Finding the thickness of a film with (010) faces that gives InCdAgSe3 (Cm) a chosen band gap

For InCdAgSe3 (Cm), the band gap should reach 1.35 eV, within 0.02 eV. The task is to find the thickness of a film with (010) faces at which this happens. Each run is a PBEsol calculation in GPAW 26.7.0. Runs are possible only at the following settings: 4.3, 6.4, 8.5 and 10.7 Å.

I started at 8.5 Å. This gives 1.08 eV. The result is below the target. With only one run, the direction is not yet known. A second run at 10.7 Å gives 0.89 eV.

The last step went the wrong way. So the next run is at 6.4 Å, on the other side. It gives 1.09 eV. The last step was in the right direction. More of the same change is needed. The run at 4.3 Å gives 1.36 eV. The result matches 1.35 eV within the tolerance. So the search stops after four runs.